Among 11 cadmium vacancies, we seek one with a defect formation energy of 3.90 eV to within 0.20 eV, calculating the defect formation energy with PBE in VASP for one candidate at a time.

For each candidate, the outward shift of the neighbours is already available from earlier calculations and is reported below.

```
candidate,crystal structure,defect,mean outward shift of neighbours (Å)
MgCdS2,P3m1,"Cd vacancy, cell of 35 atoms",0.0
Cd5Se2S3,R3m,"Cd vacancy (site 5 of 5), cell of 29 atoms",0.0
Cd3SiO5,P4/nmm,"Cd vacancy (5-fold site), cell of 35 atoms",0.1
MgZnCdTe3,P3m1,"Cd vacancy, cell of 23 atoms",-0.2
CdSe,rock salt,"Cd vacancy, cell of 31 atoms",0.1
Zn3CdO4,P3m1,"Cd vacancy, cell of 31 atoms",0.1
Zn2CdTe3,Cm,"Cd vacancy (site 2 of 2), cell of 35 atoms",-0.3
Cd6Se5S,P3m1,"Cd vacancy (site 5 of 6), cell of 35 atoms",-0.1
Cd2Sn3O8,C2/m,"Cd vacancy, cell of 25 atoms",0.1
Li2Cd4AgAu,R3m,"Cd vacancy (next to 1 Ag, 1 Au and 6 Li), cell of 31 atoms",-0.2
Cd2SeSO8,Pm,"Cd vacancy (site 2 of 2), cell of 23 atoms",0.1
```

The choice of candidates is guided by the observation, from earlier results for cadmium vacancies, that a larger outward shift of the neighbours tends to coincide with a higher defect formation energy. The initial calculation, for the Cd vacancy in MgZnCdTe3, returns a defect formation energy of 2.56 eV. With the value too low, a larger outward shift of the neighbours is sought, and the Cd vacancy in Cd6Se5S (-0.1 Å) is selected. It returns 3.49 eV. As this falls short of the target, a crystal with a larger outward shift of the neighbours is chosen next: the Cd vacancy in Cd5Se2S3, with 0.0 Å, which gives 3.77 eV. This crystal therefore meets the criterion of 3.90 eV, and the search concludes after three runs.